Which of 8 crystals that contain oxygen has a density of states near the Fermi level of 0.42 states/eV per atom, within 0.06 states/eV per atom? The density of states near the Fermi level is calculated with rSCAN in Quantum ESPRESSO for one candidate at a time. All structures used here had first been relaxed with PBEsol. The following table gives the known mean atomic mass of every candidate.

| candidate | mean atomic mass (u) |
|---|---|
| La2MnFeO6 (R-3) | 48.5 |
| CoO (rock salt) | 37.5 |
| Mg2CuO3 (Immm) | 26.7 |
| CdCuO2 (P3m1) | 52.0 |
| ScTi3O4 (Cmmm) | 31.6 |
| BaO2 (fluorite) | 56.4 |
| FeO (rock salt) | 35.9 |
| Ca2CuO3 (Immm) | 31.9 |

The choice of candidates rests on earlier results for crystals that contain oxygen: in these, a higher mean atomic mass usually comes with a higher density of states near the Fermi level.

The calculation for the first candidate, La2MnFeO6, yields 0.21 states/eV per atom. Too low a result calls for a higher mean atomic mass. The choice falls on CdCuO2, whose mean atomic mass is 52.0 u, and it gives 0.43 states/eV per atom. With this result the search is complete after two runs, and this crystal is the one sought.